### A screen of crystals that contain zirconium for a chosen minimum direct gap

The task was to find a crystal with a minimum direct gap of 2.528 eV, within 0.100 eV, among 12 crystals that contain zirconium. Calculations used TASK in GPAW 26.7.0, one crystal after another. A prior relaxation with PBE supplied the crystal structures.

We already had the mean atomic mass of all candidates. Here it is.

| candidate | structure | mean atomic mass (u) |
|---|---|---|
| PbZrO3 | Amm2 | 69 |
| ZrHfSi2O8 | I-4m2 | 38 |
| ZrPtSi | half-Heusler | 105 |
| ZrCoP | half-Heusler | 60 |
| ZrO2 | P4_2/nmc | 41 |
| ZrO2 | P2_1/c | 41 |
| Zr3Sn3N8 | R3 | 53 |
| ZrO2 | Pbcn | 41 |
| ZrSnO4 | Cmmm | 46 |
| Li2ZrWO6 | R3 | 38 |
| ZrCoBi | half-Heusler | 120 |
| CaZrTiPbO6 | F-43m | 48 |

Earlier results for crystals that contain zirconium showed a pattern. Those with a higher mean atomic mass mostly had a smaller minimum direct gap. This guided the choice. The first candidate was ZrO2 (P2_1/c). Its minimum direct gap came out as 4.894 eV. Above the target. A crystal with a higher mean atomic mass was needed. We took ZrPtSi (105 u), which gave 2.467 eV. That was within the tolerance, so this crystal was the one sought. No more crystals were tried.